## Screening crystals of space group Immm for a target effective hole mass

This search covers 10 crystals of space group Immm. The target is an effective hole mass of 1.17 mₑ, within 0.06 mₑ. PBEsol calculations in GPAW are run for one candidate at a time. Earlier calculations provide one minimum direct gap per candidate. The table lists these values.

```
candidate  minimum direct gap (eV)
Li9BiSb2                      0.70
HfTi2SiO8                     1.90
Na5Br2Cl3                     4.22
Mg2CdO3                       2.51
Mg2SnS3                       1.02
CdPb2S3                       1.08
Hf2SeN2                       1.85
GeSn3O8                       0.97
Na2PtS2                       1.46
Zr2HfSiO8                     2.50
```

For crystals of space group Immm, earlier results link the minimum direct gap and the effective hole mass. Where the minimum direct gap is larger, the effective hole mass is mostly larger. This guides the selection.

The search begins with CdPb2S3, which gives an effective hole mass of 0.23 mₑ. Too low, so we move to a larger minimum direct gap. The candidate is Mg2CdO3, at 2.51 eV. The calculation yields 1.18 mₑ. This matches the target of 1.17 mₑ within the tolerance. It is the crystal that was sought.